**Setting the density of Sc2AlGaO6 (R3) by varying the biaxial strain in the (0001) plane**

The density of Sc2AlGaO6 (R3) depends on the biaxial strain in the (0001) plane. Runs with PBE in VASP are used to find where it comes to 4.513 g/cm³, within 0.010 g/cm³. Runs can only be done at -1.2, 0, +1.2 and +2.4 %. Nothing in between is available.

The search begins at 0 %, with a result of 4.446 g/cm³.

So far the result is too low. It is known that stretching a crystal usually lowers its density. This points to -1.2 % as the next setting, and it gives 4.511 g/cm³. The target of 4.513 g/cm³ is met within the tolerance, and the search finishes after two runs.